At which pressure does the volume per atom of La2VRuO6 (P4/mmm) come to 12.407 Å³, within 0.020 Å³? I settle this with SevenNet-l3i5 calculations in SevenNet. I can run the calculations only at the following settings: 0, 2.5, 5 and 7.5 GPa.

I start at 0 GPa. The result is 12.572 Å³. So far the value is too high. It is known that pressure lowers the volume per atom. I therefore choose 5 GPa as the next setting and obtain 12.231 Å³. A straight line through the last two runs reaches the target at about 2.4 GPa. The nearest available setting is 2.5 GPa, which gives 12.394 Å³. With this the target is met, and I close the search after three runs.